The question is which of 11 films that contain germanium has a work function of 3.3 eV, to within 0.1 eV. To answer it, we calculate the work function candidate by candidate, using PBEsol in the unnamed plane-wave code.

Each candidate's mean nearest-neighbour distance is known from earlier calculations, as shown in this table:

```
candidate           crystal structure                    film  mean nearest-neighbour distance (Å)
Pt4Si2GeSn(100)                     –  7 Å, Sn at the surface                                 2.43
CaMgSi2Ge2(11-20)                 R3m                   5.8 Å                                 2.55
Ni3Pd5Pt2Ge10(100)                  –  9 Å, Pt at the surface                                 2.42
Sc5GeTe4(100)                    I4/m                  18.2 Å                                 2.74
Co4SiGe3(010)                      Cm                   9.1 Å                                 2.30
BaCdAgGe2(100)                      –  9 Å, Cd at the surface                                 2.74
ThRu2Ge2(100)                  I4/mmm                   4.2 Å                                 2.51
CoCuGe2(100)                   Pmn2_1                   7.0 Å                                 2.32
RhGe(001)                       P2_13                   9.7 Å                                 2.48
MoGeC2(11-20)                    P3m1                   6.4 Å                                 1.93
Sr2LiGe3(010)                    Pnnm                   5.9 Å                                 2.78
```

We can use a trend seen in earlier results for films that contain germanium. Those with a larger mean nearest-neighbour distance mostly have a smaller work function, which tells us where to look.

First we calculate Sr2LiGe3(010) and get a work function of 2.5 eV. Since the result is too low, the next candidate should have a smaller mean nearest-neighbour distance. We take CaMgSi2Ge2(11-20) (2.55 Å) and get 3.8 eV. Too high. So we look for a larger mean nearest-neighbour distance and choose Sc5GeTe4(100), at 2.74 Å. Its result is 3.3 eV. This crystal meets the target of 3.3 eV, so no more candidates need to be checked. In total the search took three runs.